Search among crystals that contain silicon for a target band gap

This section searches 11 crystals that contain silicon for a band gap of 4.8 eV, within 0.3 eV. Each candidate is calculated in turn with HSEsol in VASP. A prior relaxation with r2SCAN provided the structures for these calculations. For every candidate, the mean atomic mass is already known. It is given in the table below.

| candidate | mean atomic mass (u) |
|---|---|
| Ca3SiO (Imma) | 33 |
| La2SiGeO7 (Cm) | 45 |
| Si5Sn (P3m1) | 43 |
| SiCO4 (Imm2) | 17 |
| SiGe3 (P-6m2) | 61 |
| HfSi2C3 (P3m1) | 45 |
| ZrHfSiO6 (P3m1) | 44 |
| TiSi2GeO8 (P3m1) | 25 |
| LiSiBO4 (I-4) | 16 |
| SiPbAs2 (I-42d) | 96 |
| Si3P4 (P-43m) | 30 |

Within crystals that contain silicon, the band gap is mostly smaller where the mean atomic mass is higher. This rule from earlier results directs the search. SiCO4 is calculated first. It gives 7.3 eV. Too high a value calls for a higher mean atomic mass. The next candidate is Ca3SiO, at 33 u. The result is 0.6 eV. A straight line through the last two results puts the target at a mean atomic mass of about 23 u. Among the remaining candidates, TiSi2GeO8 comes nearest, at 25 u. It gives 6.1 eV. A linear estimate gives about 27 u for the mean atomic mass. Among the remaining crystals, Si3P4 at 30 u is nearest. It gives 1.0 eV. The search ends without a match. The results so far place the wanted mean atomic mass between 25 u and 30 u. None of the untried candidates has a mean atomic mass in that range. The closest result is that of TiSi2GeO8, at 6.1 eV. The search used four runs in total.